Which biaxial strain in the (001) plane gives AlGa2InO6 (Cm) a band gap of 1.53 eV, within 0.01 eV? Runs with PBE+D4 in CP2K settle the question. Relaxation of the crystal structures was done first, with PBE. Calculations are available only at the following settings: -1.6, -0.8, 0, +0.8 and +1.6 %.

Starting at 0 %, the value comes out as 1.64 eV. The value is too high. With only one run the direction is unknown, so a second run follows at −1.6 %, giving 1.80 eV.

A straight line through the last two runs reaches the target at about +1.10 %. The nearest available setting, +0.8 %, gives 1.56 eV. Moving further in the same direction, the run at +1.6 % gives 1.49 eV. Neither +0.8 % nor +1.6 % gives a result within the tolerance, although the target of 1.53 eV lies between their results and no setting exists between them. The closer of the two is +0.8 %, with 1.56 eV. Linear interpolation puts the target near +1.14 %.